This report covers a search among 10 crystals of space group Cmm2 that contain oxygen for a density of 5.997 g/cm³ within 0.100 g/cm³. Each candidate is calculated separately with PBEsol in the unnamed plane-wave code.

The table below gives the mean atomic mass of every candidate, known in advance.

```
candidate    mean atomic mass (u)
Ca2Eu2As2O                   78.6
Hf2TaWO8                     70.8
Hf2SiSnO8                    52.6
V2MoO8                       29.6
Mg2Bi3SbO12                  55.0
SiGe2SnO8                    35.0
HfTi2WO8                     48.8
Zr2SiGeO8                    34.3
HfNb2WO8                     56.3
TaNb2VO8                     45.5
```

In earlier results for crystals of space group Cmm2 that contain oxygen, mean atomic masses and densities mostly moved in the same direction: a higher mean atomic mass, a higher density. This trend guides the selection here.

Run 1: Mg2Bi3SbO12, 7.332 g/cm³.

Above target. The next candidate, TaNb2VO8, has a lower mean atomic mass of 45.5 u and returns 6.683 g/cm³.

A straight line through the last two results puts the target at a mean atomic mass of about 35.5 u. Of the remaining candidates, SiGe2SnO8 (35.0 u) is nearest. It gives 6.011 g/cm³.

This is the crystal that was looked for, and the search ends.